For TiNbAl2 (P4/mmm), the share of Nb replaced by Ta is sought at which the lattice parameter c comes to 24.6004 Å (within 0.0020 Å). Calculations with PET-OMAD-S in UPET were used for this. It should be kept in mind that calculations are possible at 0, 16.7, 50, 83.3 and 100 % and at no other settings.

The initial run was done at 16.7 % and yields 24.5889 Å. Too low a value is obtained. To find the direction, a further run was made at 50 %, with a result of 24.5714 Å. Since the last step went the wrong way, 0 % was used next and gives 24.6002 Å. With this, the tolerance is satisfied and the search was stopped.